Calculations with MACE-MPA-0 (MACE 0.3.16) were used to establish which biaxial strain in its plane brings the mean nearest-neighbour distance of Hf3TeSe5 (single layer) to 2.7193 Å, with a tolerance of 0.0020 Å. At -2.4, -1.2, 0, +1.2 and +2.4 %, and at no other setting, runs could be performed.

Starting at -2.4 %, the calculation yields 2.6823 Å. The value obtained so far is too low. Since stretching a crystal usually moves its atoms apart, the next run uses -1.2 %, which gives 2.6912 Å. Joining the last two runs by a straight line gives an estimate of about +2.6 %, and the closest setting that can be used, +2.4 %, gives 2.7193 Å. The result meets the target of 2.7193 Å within the tolerance, which ends the search.